# Matching a wanted minimum direct gap in TaNbAg2O6 (R-3) by changing the strain along [0001] under uniaxial stress

At what strain along [0001] under uniaxial stress does TaNbAg2O6 (R-3) reach a minimum direct gap of 3.48 eV, to within 0.01 eV? I run HSE06@PBE calculations in GPAW 26.7.0 to answer that. The geometries are those relaxed with PBEsol, a separate step with another method. The available runs cover -1, 0, +1 and +2 %, with nothing in between.

Starting at 0 %, I get a value of 3.52 eV. The value lies above the target. To find the direction, I add a run at -1 %, which gives 3.54 eV. A straight line through the last two results points to about +2.0 %. I run +2 %, the closest setting available, and it gives 3.43 eV. Going by a straight line through the last two points, the target lies at about +0.6 %. So I take +1 %, the nearest setting, which gives 3.48 eV. That result is close enough to 3.48 eV, and the search ends after four runs.